## Looking through crystals that contain sulfur for a suitable density

This part looks for a crystal among 10 crystals that contain sulfur whose density is 4.135 g/cm³, with a tolerance of 0.090 g/cm³. Candidates are calculated one after the other with r2SCAN, using the unnamed code. For every candidate, the mean atomic mass is already available, as shown below.

| candidate | structure | mean atomic mass (u) |
|---|---|---|
| Ca2Mg4Te5S | C2/m | 70.6 |
| Zn3CdS4 | Pmm2 | 54.6 |
| KAuS | Cmcm | 89.4 |
| Cr2CdS4 | spinel | 49.2 |
| Li4Cu3AgS4 | I-42m | 37.9 |
| Al2CuAgS4 | I-42m | 44.2 |
| Cd3Hg3TeSe2S3 | P31m | 110.1 |
| Ag3PS4 | I-42m | 60.4 |
| Zn2GaAgS4 | I-42m | 54.6 |
| Ge3Pb3Te5S | Pmmm | 125.8 |

Previous results for crystals that contain sulfur indicate that the density is mostly higher where the mean atomic mass is higher. This relation guided the search.

KAuS is calculated first, with a result of 5.381 g/cm³. This is too high, so the next candidate has a lower mean atomic mass: Zn2GaAgS4, with 54.6 u. It gives 4.420 g/cm³. The last two results give a straight line. The target lies at a mean atomic mass of about 44.3 u. Of the candidates left, Al2CuAgS4 is closest (44.2 u). It gives 3.726 g/cm³. A straight line through the two latest results points to a mean atomic mass near 50.3 u. The remaining candidate closest to this is Cr2CdS4 (49.2 u). The calculation yields 4.209 g/cm³. With this value inside the tolerance, this crystal is the one that was looked for.